Tuning the Fermi velocity of TaNbCN (Cm) through the pressure

Here the task is to find which pressure gives TaNbCN (Cm) a Fermi velocity of 3.371 ×10⁵ m/s, within 0.004 ×10⁵ m/s, and PBE calculations in SIESTA do the work. Keep in mind, though, that runs are possible at 0, 1.5, 3, 4.5 and 6 GPa and nowhere in between.

The first run is at 4.5 GPa, and it comes out at 3.402 ×10⁵ m/s. That's above the target. Since one run can't tell us the direction, we add a run at 1.5 GPa, which gives 3.363 ×10⁵ m/s.

So the target lies between the results at 1.5 GPa and 4.5 GPa, and the next run goes at 3 GPa, in between. It gives 3.382 ×10⁵ m/s. Here the search ends without a setting that works. The target of 3.371 ×10⁵ m/s lies between the results for 1.5 GPa and 3 GPa, which are neighbours among the available settings, but neither result is within the tolerance. The closer of the two is 1.5 GPa, with 3.363 ×10⁵ m/s, and a straight line between the two results would reach the target at about 2.1 GPa.